The aim is to find the pressure at which the minimum optical phonon frequency of SnPBr (P3m1) reaches 35.5 cm⁻¹, within 1.0 cm⁻¹. This is determined with rVV10 calculations in VASP. Runs are available at 0, 0.5, 1 and 2 GPa and at no intermediate or further settings.

The run at 0 GPa is the first and gives 28.2 cm⁻¹. The first run used a setting at one end of the available range, and the result was too low. Only settings on one side are therefore left, and 0.5 GPa was run next. It gave 36.1 cm⁻¹. This is within the tolerance, so the search ends after two runs. Interpolated between the calculated points, the setting for exactly 35.5 cm⁻¹ is about 0.462 GPa.